To find which of 11 films with (110) faces that contain oxygen reaches a band gap of 4.01 eV within 0.20 eV, the candidates are calculated in turn with PBEsol in Quantum ESPRESSO 7.5. For each candidate, the mean nearest-neighbour distance is already known from previous calculations and is listed below.

| candidate | crystal structure | film | mean nearest-neighbour distance (Å) |
|---|---|---|---|
| TaNO(110) | P2_1/c | 7.0 Å | 1.9725 |
| Zn2CdO3(110) | I4/mmm | 9.0 Å | 2.1175 |
| HfSiO4(110) | I4_1/amd | 4.6 Å | 1.7273 |
| Zr2CO(110) | P4/mmm | 6.9 Å | 2.2399 |
| MgO(110) | rock salt | 8.9 Å | 2.0347 |
| CdO(110) | zinc blende | 9.0 Å | 2.1406 |
| LaO(110) | rock salt | 7.2 Å | 2.4354 |
| BeO(110) | P4_2/mnm | 8.2 Å | 1.5750 |
| Cd2As2O7(110) | C2/m | 10.9 Å | 1.8089 |
| SrO(110) | rock salt | 7.2 Å | 2.3631 |
| Si2N2O(110) | Cmc2_1 | 9.4 Å | 1.6550 |

For films with (110) faces that contain oxygen, earlier results indicate that the band gap is mostly smaller where the mean nearest-neighbour distance is larger. The search uses this to decide which candidate to try. For the first candidate, TaNO(110), the calculation gives 1.75 eV. The last result falls short of the target, so BeO(110) is calculated next, with a smaller mean nearest-neighbour distance of 1.5750 Å. It gives 5.35 eV. The last two results, joined by a straight line, meet the target at a mean nearest-neighbour distance of about 1.7230 Å. Of the remaining crystals, HfSiO4(110) (1.7273 Å) is closest. It gives 4.04 eV. This crystal is the one that was looked for, so the search ends here.